The task is to determine the share of Pb replaced by Sn that brings the density of Pb3O4 (P4_2/mbc) to 5.82 g/cm³ within 0.10 g/cm³. All runs use MACE-MPA-0 in MACE 0.3.16. The set of permitted settings is 0, 16.7, 66.7, 75 and 100 %. Runs outside this set are not possible.

At 16.7 %, the first result is 7.95 g/cm³. Too high. To establish the direction, the next run is at 75 %, which gives 6.29 g/cm³. By a linear estimate, the target lies at about 91.5 %. Running at the nearest available setting, 100 %, gives 5.76 g/cm³. This satisfies the tolerance, so no further runs are needed. Total: three runs.